Here, 14 films that contain manganese are candidates, and the task is to find one whose net spin moment per atom is 0.26 μB, within 0.05 μB. Net spin moment per atom is calculated for each in turn with LDA in VASP 6.6.1. From earlier calculations, the mean nearest-neighbour distance is known for every candidate:

| candidate | crystal structure | film | mean nearest-neighbour distance (Å) |
|---|---|---|---|
| MnTe(11-20) | NiAs type | 6.1 Å | 2.536 |
| MnSe(001) | – | 10 Å, Mn at the surface | 2.482 |
| MnNi2Sb(110) | Heusler | 6.2 Å | 2.489 |
| Mn5Ga3Pt2(110) | – | 9 Å, Pt at the surface | 2.548 |
| MnGa(110) | – | 9 Å, Ga at the surface | 2.530 |
| MnCo2Si(110) | Heusler | 7.8 Å | 2.327 |
| MnAl2Ni(110) | P4/mmm | 7.8 Å | 2.424 |
| MnSiSb2(11-20) | P3m1 | 5.9 Å | 2.402 |
| Mn5Ga3Sn2(110) | – | 9 Å, Sn at the surface | 2.542 |
| MnZn2Ni(110) | P4/mmm | 3.7 Å | 2.422 |
| MnZnSe2(001) | – | 10 Å, Zn at the surface | 2.546 |
| MnIr(110) | P4/mmm | 3.7 Å | 2.567 |
| Mn5Al2Ga3(110) | – | 9 Å, Al at the surface | 2.525 |
| Mn3Ga(0001) | P6_3/mmc | 4.0 Å | 2.337 |

In earlier results for films that contain manganese, crystals with a larger mean nearest-neighbour distance mostly show a larger net spin moment per atom, and the candidates are chosen accordingly.

Starting with MnGa(110), the net spin moment per atom comes out as 1.14 μB. Too high. Next comes MnSiSb2(11-20), whose mean nearest-neighbour distance is smaller at 2.402 Å, and it gives 0.24 μB. This is within the tolerance of the target, so this crystal is the one sought.